# Adjusting the biaxial strain in the (0001) plane to give Si3Ge2C (P3m1) a chosen density of states near the Fermi level

The question here is at which biaxial strain in the (0001) plane the density of states near the Fermi level of Si3Ge2C (P3m1) reaches 0.170 states/eV per atom, within 0.005 states/eV per atom. Calculations with PBEsol in VASP answer it. Since the calculations can only be done at -4.5, -3, -1.5 and 0 %, the question really comes down to which of these settings gets closest.

Starting at 0 %, the value is 0.137 states/eV per atom.

Starting at an extreme setting has a useful consequence here: the value was too low, so every remaining candidate lies on the same side. The next run used -1.5 % and returned 0.168 states/eV per atom. This is close enough to the target of 0.170 states/eV per atom, and the search ends after two runs.